Which pressure gives Mg2Sn (antifluorite) a change in volume per atom of −10.2 %, to within 0.4 %? revTPSS runs in VASP 6.6.1 settle this. Runs are possible only at the following settings: 2, 4, 6 and 8 GPa.

Starting at 4 GPa, the result is −7.5 %.

This is too high, and one run does not show which way to go. A second run at 6 GPa gives −10.4 %.

That is within the tolerance. The search stops here, after two runs.

For exactly −10.2 %, interpolation between runs gives about 5.86 GPa.